The aim was a band gap of 2.82 eV for KNbO3 (P4mm), within 0.01 eV, by varying the strain along [110] under uniaxial stress. Calculations used G0W0@PBE in VASP. We took the structures from earlier relaxations with r2SCAN. Only -2.25, -1.5, -0.75 and 0 % are available as settings for the runs.

The run at 0 % gives 2.79 eV.

An extreme setting was tried first. It gave a value that was too low, which left settings on one side only. The second run, with −1.5 %, gave 2.85 eV.

The linear estimate is −0.75 %. The nearest setting we can use is −0.75 %. It gives 2.82 eV.

The search stops here, since the result matches 2.82 eV within the tolerance.